The question is which of 13 crystals of four elements has a mean nearest-neighbour distance of 1.998 Å, within 0.030 Å. The mean nearest-neighbour distance is calculated for one candidate at a time with MACE-MPA-0 in MACE 0.3.16. The mean atomic mass is already known for every candidate and is listed below.

| candidate | structure | mean atomic mass (u) |
|---|---|---|
| Ge2Sn4Se3S3 | P2/m | 79.4 |
| ScTaGa2Ag2 | Pmc2_1 | 96.8 |
| TaNbV2O8 | C2/m | 42.0 |
| LuNiPtSi2 | I4mm | 97.0 |
| Si5SnPbC5 | Cm | 43.9 |
| Nb4CS2N | P-3m1 | 57.7 |
| CaHf2PbO6 | I-42m | 70.0 |
| HfSi2SnO8 | I-4 | 40.1 |
| GaB5Sb5As | Cm | 67.3 |
| BaNbNO2 | P4mm | 55.2 |
| LaSc2InO6 | R3 | 44.0 |
| MnFeCo2Ni4 | P-4m2 | 57.9 |
| Cs2Zn3TeN2 | P6/mmm | 77.2 |

The choice of candidates is guided by earlier results for crystals of four elements, in which a higher mean atomic mass has mostly gone together with a larger mean nearest-neighbour distance.

The search begins with HfSi2SnO8, for which the mean nearest-neighbour distance is 1.744 Å. Being too low, this calls for a candidate with a mean atomic mass that is higher. MnFeCo2Ni4, at 57.9 u, gives 2.500 Å. Drawing a straight line through the two most recent results suggests a mean atomic mass near 46.1 u, so the next candidate is LaSc2InO6, with 44.0 u, which yields 2.140 Å. That is too high, so the next candidate should have a mean atomic mass that is lower: TaNbV2O8, with 42.0 u. It gives 2.002 Å. Since this meets the target value 1.998 Å, the search is finished.